This section searches 14 crystals of space group Imm2 that contain oxygen for a formation energy of −0.88 eV/atom ± 0.09 eV/atom. Calculations use r2SCAN in GPAW, one candidate at a time.

The table lists the mean nearest-neighbour distance of every candidate, taken from earlier calculations.

\begin{tabular}{lr}
\hline
candidate & mean nearest-neighbour distance (Å) \\
\hline
NaNO2 & 1.5541 \\
Si2GeSnO8 & 1.8051 \\
KRu2BiO6 & 2.0665 \\
Si2SnPbO8 & 1.8148 \\
HfTiTaO6 & 2.1084 \\
SrCaSn2O6 & 2.1213 \\
Ti2SiGeO8 & 1.8412 \\
Ca3ZnO4 & 2.1602 \\
ZrSi2GeO8 & 1.8072 \\
SrCaTi2O6 & 2.0325 \\
HfTiPb2O6 & 2.0353 \\
NaLaZr2O6 & 2.1455 \\
SrCaZr2O6 & 2.1506 \\
TiSi2GeO8 & 1.7941 \\
\hline
\end{tabular}

Earlier results for crystals of space group Imm2 that contain oxygen show that those with a larger mean nearest-neighbour distance mostly have a lower formation energy. This guides the choice of candidates.

Si2GeSnO8 is calculated first. Result: −2.23 eV/atom.

The result falls short of the target. The next choice, NaNO2, has a smaller mean nearest-neighbour distance of 1.5541 Å and gives −0.92 eV/atom.

This crystal is the one that was looked for.